One candidate at a time, LDA calculations in ABINIT give the effective hole mass of 12 crystals of three elements, until one reaches 0.88 mₑ within 0.06 mₑ.

The minimum direct gap of each candidate is known from earlier calculations:

```
candidate	minimum direct gap (eV)
SnPbO3 (Amm2)	2.6
GaAlN2 (R3m)	2.8
InAlN2 (P3m1)	1.1
SrCaTe2 (R-3m)	2.3
B3Sb2As (P3m1)	1.2
NbFeAs (half-Heusler)	1.3
Al4SbAs3 (I-42m)	1.0
VCoSi (half-Heusler)	0.9
HfGeO4 (Cmmm)	1.7
LiBeSb (P4/nmm)	0.9
MgBeSe2 (P3m1)	2.6
Si2CO6 (C2)	6.5
```

For crystals of three elements, earlier results show minimum direct gaps and effective hole masses rising together in most cases, and the choice of candidates follows this.

The effective hole mass of HfGeO4, the first candidate, comes out as 1.64 mₑ.

Since the value exceeds the target, VCoSi follows, with a smaller minimum direct gap (0.9 eV) and a result of 0.63 mₑ.

By a straight line through the two latest results, the target lies near a minimum direct gap of 1.1 eV. InAlN2, at 1.1 eV, is nearest and gives 0.46 mₑ.

The result for InAlN2 runs against the rule of thumb and away from the target, showing that more than the minimum direct gap counts. The search goes on. Since the value falls short of the target, NbFeAs follows, with a larger minimum direct gap (1.3 eV) and a result of 0.88 mₑ.

With the target of 0.88 mₑ met within tolerance, this crystal ends the search. In total, four runs were made.